### Search among crystals that contain indium for a specified longitudinal speed of sound

This search concerns 11 crystals that contain indium, of which one with a longitudinal speed of sound within 0.100 km/s of 5.835 km/s is to be found. Each candidate is evaluated separately in UPET 0.3.1 with PET-OMAD-S. The table below lists the mean nearest-neighbour distance of the candidates, as determined in earlier calculations.

```
candidate	structure	mean nearest-neighbour distance (Å)
YGaIn2N4	I4/mmm	2.16
Al2GaInB2Sb6	C2	2.51
In7Au4Sb	Amm2	2.82
LiIn2Ir	Heusler	2.79
GaInAg2Te4	Fmm2	2.70
AlInCdSe4	I-4	2.47
GaInCu2S4	I-42m	2.30
Hf4InAg	C2/m	3.01
GaIn5As2P4	P1	2.48
In4AsP3	P-43m	2.56
Al8In2Sb5P5	Cm	2.47
```

For crystals that contain indium, earlier results indicate that the longitudinal speed of sound is mostly lower where the mean nearest-neighbour distance is larger. The candidates are chosen on this basis. The search begins with Al2GaInB2Sb6, giving 4.290 km/s. As the last result is too low, YGaIn2N4, with a smaller mean nearest-neighbour distance (2.16 Å), was calculated next and gave 6.474 km/s. A linear estimate from the last two points places the target near a mean nearest-neighbour distance of 2.26 Å. The closest remaining candidate is GaInCu2S4, at 2.30 Å, which yielded 4.944 km/s. The search was ended without a match. On the basis of the results so far and the rule that guided the search, the wanted crystal is expected to have a mean nearest-neighbour distance between 2.16 Å and 2.30 Å, but none of the untried candidates falls in that range. The closest result was obtained for YGaIn2N4, at 6.474 km/s.